Find the pressure for which the mean nearest-neighbour distance of TiWS4 (Imma) equals 2.3807 Å, within 0.0030 Å. The calculations use r2SCAN and run in the unnamed plane-wave code. A calculation is possible at 0, 5, 10, 15 and 20 GPa, but at no other setting.

We start at 15 GPa. The result is 2.3634 Å. The value so far is too low. We know that pressure usually brings the atoms closer together. So the next setting is 10 GPa, on the side this points to. It gives 2.3805 Å. This value is close enough to the target of 2.3807 Å. The search stops here.